## Worked example: the biaxial strain in the (11-20) plane at which LuGaO3 (P6_3/mmc) reaches a given density

Worked exercise: using PET-MAD-S 1.6 in UPET, determine the biaxial strain in the (11-20) plane for which the density of LuGaO3 (P6_3/mmc) equals 8.234 g/cm³ to within 0.010 g/cm³. The settings at which a run can be made are -2.4, -1.6, -0.8 and 0 %, and none besides.

A first calculation at 0 % yields 8.201 g/cm³. It is known that stretching a crystal usually lowers its density. With the present result too low, that points us towards -0.8 %, and the calculation there gives 8.268 g/cm³. The search therefore ends without a setting that satisfies the tolerance. Settings -0.8 % and 0 % are neighbours and their results bracket 8.234 g/cm³, yet both miss it by too much. The best we can offer is 0 %, with 8.201 g/cm³, and a linear estimate puts the target at about -0.39 %.